## Matching a desired effective hole mass across crystals of space group R3m

Calculations with VASP 6.6.1 at the r2SCAN level were carried out candidate by candidate to find which of 14 crystals of space group R3m has an effective hole mass of 0.73 mₑ within 0.06 mₑ. Prior to these calculations, all structures were relaxed with PBEsol. The following table collects the band gaps of the candidates, which are known from earlier calculations.

| candidate | band gap (eV) |
|---|---|
| Sc2O3 | 3.45 |
| Al3InAs2P2 | 1.70 |
| YZnGaO4 | 2.88 |
| Ga3BP4 | 0.98 |
| AlGaSbP | 0.65 |
| AlInP2 | 1.68 |
| AlGa3P4 | 1.86 |
| Al4As3P | 1.73 |
| LiCoSeO | 1.13 |
| Sc2ZnO4 | 3.22 |
| ScAl2InN4 | 2.01 |
| Sc2AlInN4 | 1.47 |
| Y2ScInN4 | 1.24 |
| Zn3Be2Se2S3 | 2.68 |

Since earlier results for crystals of space group R3m show that a larger band gap mostly goes with a larger effective hole mass, the candidates are chosen with this in mind.

We began with AlGaSbP, whose effective hole mass comes out as 0.17 mₑ.

The value lies below the target, and the next candidate, Y2ScInN4, has a larger band gap of 1.24 eV. It yields 0.45 mₑ.

A linear estimate from the last two results places the target near a band gap of 1.83 eV. The closest remaining candidate is AlGa3P4, with 1.86 eV. It gives 0.26 mₑ.

This result for AlGa3P4 goes against the rule of thumb, moving away from the target, and so the band gap cannot be all that matters. Since the result falls short of the target, we moved to a larger band gap and calculated ScAl2InN4 (2.01 eV), obtaining 0.71 mₑ.

As this value agrees with 0.73 mₑ within the tolerance, this is the crystal sought, and the search ends here.